Among 15 films that contain tellurium, the search looks for one with an ionisation energy of 5.21 eV (within 0.04 eV). Each candidate is calculated separately with r2SCAN+rVV10 in the unnamed code. The following table collects the band gap of the candidates, as found in earlier calculations.

\begin{tabular}{lrrr}
\hline
candidate & crystal structure & film & band gap (eV) \\
\hline
Zn4TeSe2S(100) & I-42m & 14.2 Å & 1.00 \\
MgZnTe2(110) & I-42d & 20.0 Å & 2.57 \\
RuTeSe(010) & Pmn2\_1 & 18.5 Å & 0.16 \\
Lu2Tl5Bi3Te10(11-20) & – & 11 Å, Lu at the surface & 0.65 \\
MgZn2Te3(11-20) & P3m1 & 8.9 Å & 2.53 \\
Sc2GeTe3Se(010) & Imm2 & 14.5 Å & 0.44 \\
Pb5Te3Se2(11-20) & R-3m & 6.7 Å & 0.22 \\
ZnTe(11-20) & P6\_422 & 11.4 Å & 0.73 \\
Sc2Tl5Bi3Te10(11-20) & – & 11 Å, Sc at the surface & 0.70 \\
Cu2GeTeS2(100) & Imm2 & 7.8 Å & 0.45 \\
CdPbTe2(11-20) & R-3m & 11.2 Å & 0.22 \\
ZnInAsTe(11-20) & R3m & 8.6 Å & 1.41 \\
HgZnTe2(11-20) & R3m & 11.3 Å & 1.23 \\
BeCdTeSe(11-20) & P3m1 & 12.5 Å & 2.05 \\
PbTe(110) & rock salt & 9.0 Å & 1.13 \\
\hline
\end{tabular}

Among films that contain tellurium, earlier results suggest that a larger band gap mostly goes with a higher ionisation energy. The search uses this to choose the next candidate.

For the first candidate, CdPbTe2(11-20), the calculation gives 4.76 eV. Too low, so the next choice is Zn4TeSe2S(100), whose band gap is larger (1.00 eV). The result is 4.83 eV. To bring the result up, the search picks a crystal with a larger band gap: BeCdTeSe(11-20) (2.05 eV). It gives 5.74 eV. Drawing a straight line through the last two points gives a band gap of roughly 1.44 eV for the target, and the nearest remaining candidate, ZnInAsTe(11-20) (1.41 eV), yields 5.29 eV. A linear estimate from the last two results places the target near a band gap of 1.30 eV. The closest remaining candidate is HgZnTe2(11-20), at 1.23 eV. It gives 5.23 eV. This is the crystal that was looked for, found after five runs.